The question is which of 15 crystals that contain fluorine has a shear modulus of 8.24 GPa, to within 1.00 GPa. The shear modulus is calculated for one candidate at a time with UPET at the PET-OMAD-S level.

From earlier work, the volume per atom is available for each of the candidates, and is collected in the following table.

```
candidate                  volume per atom (Å³)
ZrTeO4F2 (Pmmm)                            16.7
Rb4IF3 (Pm-3m)                             32.4
BaTiF6 (R-3m)                              14.2
BaCd3F8 (Pm-3m)                            14.5
AlInF6 (R-3)                               12.9
K2MgZnF6 (Fm-3m)                           13.0
BaBrF (P4/nmm)                             24.6
CdPtF6 (R-3)                               14.0
KF (rock salt)                             18.7
NaSbF6 (Fm-3m)                             18.8
SrNiF6 (R-3m)                              12.1
Rb4Br3F (Pm-3m)                            37.0
BaPb3F8 (Pm-3m)                            17.7
NaZnF3 (cubic perovskite)                  12.7
BaClF (P4/nmm)                             22.7
```

Which candidate to try is decided with reference to crystals that contain fluorine, for which earlier work shows that a larger volume per atom is mostly accompanied by a lower shear modulus. First in line is Rb4IF3, with a calculated shear modulus of 9.71 GPa. As the result exceeds the target, the next candidate should have a larger volume per atom. Rb4Br3F, with 37.0 Å³, yields 8.30 GPa. This crystal therefore meets the requirement, and the search is complete.